Target: an electron affinity of 4.3 eV, within 0.1 eV. Candidates: 11 films with (100) faces. I calculate them one by one with LDA, in VASP. Structural relaxation was done separately, with PBE. Each candidate's band gap, taken from earlier calculations, is shown below.

\begin{tabular}{lrrr}
\hline
candidate & crystal structure & film & band gap (eV) \\
\hline
Si2GeC(100) & Pmn2\_1 & 3.4 Å & 0.781 \\
Na4MgTe2Cl2(100) & I4/mmm & 5.9 Å & 1.872 \\
La4Y2O9(100) & C2/m & 13.5 Å & 1.646 \\
Sn2SeS(100) & Pmn2\_1 & 4.1 Å & 0.793 \\
BaClF(100) & P4/nmm & 11.1 Å & 4.898 \\
AlGaO3(100) & C2/m & 11.9 Å & 2.995 \\
CsAlBr4(100) & Pnma & 12.6 Å & 4.101 \\
SnPb4S5(100) & I4/mmm & 8.5 Å & 1.085 \\
Al2O3(100) & C2/m & 5.8 Å & 4.055 \\
SiGe(100) & Pmna & 7.9 Å, H-capped & 1.064 \\
Na4ZrCO6(100) & C2 & 14.0 Å & 2.926 \\
\hline
\end{tabular}

For films with (100) faces, I know from earlier results that the electron affinity is mostly smaller when the band gap is larger. I pick candidates accordingly. I begin with Na4MgTe2Cl2(100) and get an electron affinity of 3.1 eV. Too low a result was obtained, and the next candidate, Si2GeC(100), was picked for its smaller band gap of 0.781 eV. Its result is 4.3 eV. That matches 4.3 eV, so the search ends here.